A mean nearest-neighbour distance of 2.5293 Å, within 0.0400 Å, is the target. The 10 candidates are crystals with the zinc-blende structure, and each is calculated individually with SevenNet-0+D3(BJ) in SevenNet.

The mean atomic mass of each candidate is already known and listed below.

```
candidate  mean atomic mass (u)
BeO                       12.51
CuI                       95.22
GaN                       41.87
GaAs                      72.32
InSb                     118.29
CdS                       72.23
BN                        12.41
ZnSe                      72.18
CdSe                      95.69
InP                       72.90
```

For crystals with the zinc-blende structure, earlier results link mean atomic mass and mean nearest-neighbour distance. Those with a higher mean atomic mass mostly have a larger mean nearest-neighbour distance. This relation guides the choice. The search starts with CdSe, which gives 2.6542 Å. Since the result is too high, InP is chosen next for its lower mean atomic mass of 72.90 u. It yields 2.5501 Å. The target was 2.5293 Å, and this result lies within the tolerance. This crystal is therefore the one that was sought.